### Data on ScGaO3 (R3c): band gap versus biaxial strain in the (0001) plane

At which biaxial strain in the (0001) plane does the band gap of ScGaO3 (R3c) come to 3.684 eV, within 0.020 eV? The question was answered with PBE calculations carried out in Quantum ESPRESSO. Runs are available at -2, -1, 0, +1 and +2 % and at no other settings, which means the setting in question can only be one of these.

Starting at 0 %, the calculation gives 3.595 eV.

The result falls short of the target, and a second point is needed to tell which way to move. At −2 %, the value is 3.729 eV.

A straight line through the last two runs reaches the target at about −1.3 %, so the nearest available setting, −1 %, is taken next and gives 3.689 eV.

This lies within the tolerance, so the search ends here after three runs.

For reference, the runs discussed so far are listed below in chronological order.

| strain (%) | band gap (eV) |
|---|---|
| 0 | 3.595 |
| −2 | 3.729 |
| −1 | 3.689 |